It is to be determined at which strain along [111] under uniaxial stress the c-axis product of resistivity and mean free path of PtSn2 (fluorite) reaches 13.1 ×10⁻¹⁶ Ω m², within 0.1 ×10⁻¹⁶ Ω m². This is answered by calculations with PBEsol in the unnamed plane-wave code. Runs are restricted to the settings -3, -1.5, +1.5 and +3 %.

At +1.5 %, a value of 13.4 ×10⁻¹⁶ Ω m² is obtained in the first run. With the value too high and the direction unknown, the next run is placed at +3 %, where 13.1 ×10⁻¹⁶ Ω m² is found. The target is thereby met within the tolerance, so no further runs are made.